Finding the strain along [110] under uniaxial stress at which C (diamond) reaches the wanted maximum zone-centre phonon frequency without LO shift

The task is to find the strain along [110] under uniaxial stress giving C (diamond) a maximum zone-centre phonon frequency without LO shift of 1346.3 cm⁻¹, to within 3.0 cm⁻¹. Runs are done with PBEsol in Quantum ESPRESSO. Only the settings -2.4, -1.6, -0.8 and 0 % are available for runs.

We start at 0 % and obtain 1305.8 cm⁻¹. Since the first run, at an extreme setting, came out too low, settings on only one side are left. Next: -0.8 %, giving 1326.2 cm⁻¹. The last two runs, joined by a straight line, point to about -1.59 %. The nearest setting available is -1.6 %, which gives 1346.2 cm⁻¹. The run at -1.6 % gives 1346.2 cm⁻¹, which meets the target. The search ends after three runs.